Using PBEsol in VASP, I look for the pressure at which B2SbP (P-4m2) reaches a c-axis lattice thermal conductivity at 300 K of 146.78 W/(m K), within 2.00 W/(m K). Runs are available at 0, 2, 4, 6 and 8 GPa and at no other settings.

Run one, at 0 GPa: 136.80 W/(m K). My first run used the setting at one end of the range, and its result came out too low. That leaves only settings on one side, so I ran 2 GPa next, which gives 147.06 W/(m K). This meets the target within the tolerance, which ends the search after two runs. An interpolation between the runs places exactly 146.78 W/(m K) near 1.95 GPa.